The density of ScVSbP (P6_3mc) depends on the pressure. Using PBE in GPAW, we search for the setting that brings it to 5.77 g/cm³, within 0.04 g/cm³. Runs are available at 0, 5, 10, 15 and 20 GPa and at no other settings.

Starting at 0 GPa, the value comes out as 5.52 g/cm³. Because the current value is too low and pressure raises the density, the setting is moved accordingly. The run at 10 GPa gives 5.99 g/cm³.

A linear estimate from the last two runs places the target near 5.3 GPa. We therefore run at 5 GPa, the closest setting available, and obtain 5.77 g/cm³. The result falls within the tolerance, and the search stops after three runs.

All of the runs discussed so far are collected in the following table, in the order of execution.

```
pressure (GPa)  density (g/cm³)
0                          5.52
10                         5.99
5                          5.77
```